I looked for a defect formation energy of 1.869 eV, within 0.080 eV, among 9 point defects in crystals that contain indium. Each candidate was calculated in turn, using rev-vdW-DF2 in VASP 6.6.1.

These are the maximum shifts of a host atom from earlier calculations, one per candidate.

```
candidate	crystal structure	defect	max. shift of a host atom (Å)
In4Se3S	P3m1	H interstitial, cell of 33 atoms	0.47
Ga3InS4	P3m1	In vacancy, cell of 31 atoms	1.19
GaInSe2	P-3m1	Ga vacancy, cell of 31 atoms	1.14
ZnIn2S4	R3m	In-on-Zn antisite, cell of 28 atoms	0.14
GaInS2	P6_3mc	Ga-on-In antisite, cell of 32 atoms	0.18
MgIn2Se4	R-3m	Se vacancy (3-fold site), cell of 27 atoms	0.96
Ga7InTe3Se5	P3m1	Te vacancy (site 3 of 3), cell of 47 atoms	0.45
InGe2SbSe5	P3m1	Ge interstitial, cell of 37 atoms	0.54
InSe	P6_3/mmc	Se vacancy, cell of 31 atoms	0.26
```

Earlier results help here. For point defects in crystals that contain indium, those with a larger maximum shift of a host atom mostly show a higher defect formation energy. So the maximum shift of a host atom guides the search. The Ga-on-In antisite in GaInS2 came first, with a result of -0.379 eV. That falls short. A crystal with a larger maximum shift of a host atom should help, so I ran the Se vacancy in MgIn2Se4, whose maximum shift of a host atom is 0.96 Å. It gave 2.239 eV. The value was too high, so the next candidate needed a smaller maximum shift of a host atom. The Ge interstitial in InGe2SbSe5 has 0.54 Å. Its result was 0.774 eV. The search came up empty after three runs. For a target of 1.869 eV, the results and the search rule say the maximum shift of a host atom should lie between 0.54 Å and 0.96 Å. No untried candidate does. The Se vacancy in MgIn2Se4 was the closest, at 2.239 eV.